This search finds the biaxial strain in the (001) plane for which NaH (rock salt) reaches a volume per atom of 13.76 Å³, with a tolerance of 0.02 Å³. Runs use SCAN in GPAW. Only the following settings are available for runs: -1, -0.5, 0, +0.5 and +1 %.

At +1 %, the result is 13.85 Å³. The value is too high. Since stretching a crystal usually gives it more volume, the next run uses +0.5 %, which gives 13.75 Å³.

The target is met within the tolerance, which ends the search. The interpolated setting for exactly 13.76 Å³ is about +0.550 %.